## Picking a crystal by its density of states near the Fermi level among films with (11-20) faces that contain selenium

Out of 10 films with (11-20) faces that contain selenium, we want the one with a density of states near the Fermi level of 0.747 states/eV per atom, within 0.030 states/eV per atom. Candidates are calculated in turn with PBE, using Quantum ESPRESSO.

The table shows the mean nearest-neighbour distance of every candidate, taken from earlier calculations.

| candidate | crystal structure | film | mean nearest-neighbour distance (Å) |
|---|---|---|---|
| Sc2Te2Se(11-20) | P-6m2 | 6.5 Å | 2.72 |
| Pd2TeSe(11-20) | P-6m2 | 4.1 Å | 2.55 |
| GaSe(11-20) | NiAs type | 13.4 Å | 2.70 |
| Fe2TeSe(11-20) | P-6m2 | 8.0 Å | 2.52 |
| CdNiSe2(11-20) | R3m | 6.1 Å | 2.38 |
| PtTeSe(11-20) | P-3m1 | 7.8 Å | 2.56 |
| NiPdTeSe(11-20) | P3m1 | 7.9 Å | 2.47 |
| PdSe(11-20) | NiAs type | 3.9 Å | 2.51 |
| Cd5Se2S3(11-20) | R-3m | 5.9 Å | 2.72 |
| Ni2SeS(11-20) | P-6m2 | 5.4 Å | 2.29 |

For films with (11-20) faces that contain selenium, earlier results point to a pattern: when the mean nearest-neighbour distance is larger, the density of states near the Fermi level is mostly lower. We choose candidates with that in mind.

The first calculation, for Ni2SeS(11-20), gives a density of states near the Fermi level of 0.805 states/eV per atom.

That is too high, so the next pick has a larger mean nearest-neighbour distance: CdNiSe2(11-20), at 2.38 Å. It gives 0.767 states/eV per atom.

This is the crystal we were after, found after two runs.